We look among 13 crystals that contain boron for one with a Debye temperature of 795.5 K, within 20.0 K. The Debye temperature is calculated with MACE-MPA-0 in MACE 0.3.16, one candidate after another.

The known values of the mean atomic mass for all candidates are collected in the table below.

\begin{tabular}{lrr}
\hline
candidate & structure & mean atomic mass (u) \\
\hline
Zn2AgBO4 & I-42m & 39 \\
BN & zinc blende & 12 \\
Al3BSb2As2 & Amm2 & 61 \\
B2SeC & I-42d & 28 \\
MgSi2B2 & Pnnm & 20 \\
Al2B2SbP3 & Fmm2 & 36 \\
AlGaBP3 & Imm2 & 33 \\
MnCr2B2 & P4/mbm & 36 \\
Hf4Cr2BN & P-3m1 & 105 \\
ScInB2O6 & R-3 & 28 \\
BPSO3 & P1 & 20 \\
In3B2As3P2 & R3m & 65 \\
InBP2 & P3m1 & 47 \\
\hline
\end{tabular}

Earlier results for crystals that contain boron show that those with a higher mean atomic mass mostly have a lower Debye temperature. We use this to guide the choice among the candidates. The search opens with Al2B2SbP3, which gives 415.9 K. To raise the value, the next candidate is BN, with a lower mean atomic mass, namely 12 u. Its result is 1703.6 K. Since the value is too high, we choose B2SeC, which has a higher mean atomic mass of 28 u. The calculation yields 794.9 K. This is close enough to the target of 795.5 K, so this is the crystal we set out to find.